For MoTeSe (P-6m2), the shear strain between [11-20] and [1-100] is sought at which the mean nearest-neighbour distance comes to 2.636 Å (within 0.001 Å). Calculations with rev-vdW-DF2 in Quantum ESPRESSO 7.5 were used for this. The available settings are limited to 0, +1.8, +3.6 and +5.4 %.

The first run, at 0 %, gives 2.642 Å. A result that is too high at the edge of the range leaves only one direction open. Accordingly, +1.8 % was chosen next, giving 2.635 Å. With this, the tolerance is satisfied and the search was stopped.